Using r2SCAN in VASP, we look for the biaxial strain in the (0001) plane that brings the volume per atom of Al2InAs3 (P3m1) to 24.24 Å³, allowing a tolerance of 0.05 Å³. No settings other than -3, -2, -1 and 0 % were considered in the runs.

Starting at 0 %, the result is 24.64 Å³. The current value is too high, and the physics offers a clear guide here: stretching a crystal usually gives it more volume. Following this, the search turns to -2 %, where the value is 23.91 Å³.

From a linear estimate based on the last two runs, the target should lie near -1.1 %. A run at the nearest available setting, -1 %, gives 24.27 Å³. That result is close enough to the target, so no further runs are needed. In total the search took three runs.